To find the biaxial strain in the (0001) plane at which the minimum direct gap of GaAlN2 (P3m1) comes to 2.35 eV (within 0.02 eV), I did a series of PBE calculations with Quantum ESPRESSO 7.5. The setup allows runs at 0, +1.2, +2.4 and +3.6 %, but not at any other setting.

Starting at 0 %, the calculation gave 2.39 eV. After the first result came back too high at an end of the range, the search could only go one way. +2.4 % was next in line and returned 2.18 eV. With the target between the values at 0 % and +2.4 %, the next setting was +1.2 %, which gave 2.30 eV. Neither of the adjacent settings 0 % and +1.2 % gets within the tolerance, although 2.35 eV lies between what they give. The best of them is 0 %, with 2.39 eV. By linear interpolation the target would be reached at about +0.5 %, which is not one of the available settings.